Among 13 crystals that contain antimony, I look for one whose minimum direct gap is 1.7 eV within 0.1 eV. Each candidate gets its own r2SCAN+D3(BJ) calculation in VASP. The geometries come from a prior relaxation carried out with r2SCAN. The table below lists the mean atomic mass of each candidate, which is already known.

```
candidate   structure  mean atomic mass (u)
CsSbF6            R-3                 46.08
GaIn2SbAs2       Imm2                 95.16
Al3GaSb4          R3m                 79.71
Al4SbAs2P        P3m1                 51.31
BiSbSe3           R3m                113.53
Ga3Sb2P          Imm2                 80.61
AlGaSbAs          R3m                 73.35
Al3Sb2P          Imm2                 59.24
In3SbP2         I-4m2                 88.03
Al7Sb2P5          R3m                 41.95
Sb2O3            Pccn                 58.30
B2SbAs             Pm                 54.58
B2SbP             R3m                 43.59
```

Earlier results for crystals that contain antimony show that those with a higher mean atomic mass mostly have a smaller value of minimum direct gap. I use this to choose the next candidate.

1. I start with B2SbAs, which gives 0.9 eV.
2. Since this falls short, the next candidate should have a lower mean atomic mass. I choose B2SbP, at 43.59 u, and get 1.7 eV.

This crystal meets the target, and I end the search.